Suppose we need the heat capacity at 300 K of ZrN (rock salt) to be 19.4 J/(K·mol of atoms), to within 0.1 J/(K·mol of atoms). At which share of Zr replaced by Sc does that happen? Calculations with PBEsol in VASP can tell us. For this question, the allowed settings are 0, 25, 50, 75 and 100 %. A run at any other setting is not possible.

Starting at 100 %, the result is 19.0 J/(K·mol of atoms). The first run already used a setting at the end of the range, and its value came out too low. That leaves only the settings on one side of it, so the next run uses 50 %. It gives 19.4 J/(K·mol of atoms). Since this lies within the tolerance, no further runs are needed.